This section determines, by PBE calculations in Quantum ESPRESSO 7.5, the pressure for which the band gap of InAlN2 (P-6m2) is 0.761 eV, within 0.020 eV. Calculations can be carried out only at the following settings: 0, 4, 8 and 16 GPa.

A first calculation at 0 GPa gives a value of 0.666 eV. The value from the first run was too low, and that run already used an extreme setting. So the search can only go one way. 8 GPa comes next and gives 0.836 eV. The straight line through the two most recent points crosses the target at about 4.5 GPa. A run at 4 GPa, the nearest available setting, gives 0.754 eV. This satisfies the tolerance. In total the search comprised three runs.